Among 11 crystals that contain magnesium, I looked for one with an effective hole mass of 0.21 mₑ (within 0.04 mₑ), calculating candidates one by one with LDA in CP2K. The minimum direct gap of each candidate is known from earlier calculations and is listed below.

\begin{tabular}{lr}
\hline
candidate & minimum direct gap (eV) \\
\hline
MgCdSn2P4 (I-4) & 0.96 \\
CaMg2Sb2 (P-3m1) & 1.35 \\
Mg6Te5Se (P3m1) & 1.78 \\
MgZnHgS3 (P3m1) & 0.73 \\
Mg2ZnO3 (I4/mmm) & 3.44 \\
Mg3HgS4 (P-4m2) & 1.65 \\
CsKMgSe2 (P-4m2) & 1.72 \\
MgS (rock salt) & 3.54 \\
MgSiAs2 (Pna2\_1) & 1.67 \\
MgZrB2O6 (R-3) & 4.40 \\
MgZn3Se4 (P3m1) & 1.34 \\
\hline
\end{tabular}

Among crystals that contain magnesium, a larger minimum direct gap has generally gone together with a larger effective hole mass in earlier results. The selection here is guided accordingly.

1. For the first candidate, MgS, the effective hole mass comes out as 0.49 mₑ.
2. The value is too high. Moving to a smaller minimum direct gap, the next candidate was Mg2ZnO3, with 3.44 eV, and it gave 0.80 mₑ.
3. The result for Mg2ZnO3 moved away from the target, against the rule of thumb, so the minimum direct gap is evidently not all that counts. Since the result is above the target, I chose a crystal with a smaller minimum direct gap, namely Mg6Te5Se (1.78 eV), which gave 0.41 mₑ.
4. Draw a straight line through the last two points. It reaches the target at a minimum direct gap of roughly 0.93 eV. MgCdSn2P4, at 0.96 eV, is the closest match left. It gives 0.20 mₑ.

This is the crystal in question, and the search ends after four runs.